For Mg4AsCl5 (P-62m), a lattice parameter a of 7.389 Å is wanted, within 0.007 Å. The share of Cl replaced by Br that gives it is found from LDA calculations in Quantum ESPRESSO. Available settings: 0, 60, 80 and 100 %. No other settings can be run.

The starting point is 80 %. There, 7.543 Å is found.

This result is too high. To find the direction, a second run is needed. At 100 %, it gives 7.700 Å.

By a linear estimate, about 60 % is needed. This is rounded to 60 %. There, 7.387 Å is obtained.

This is within the tolerance, and the search ends.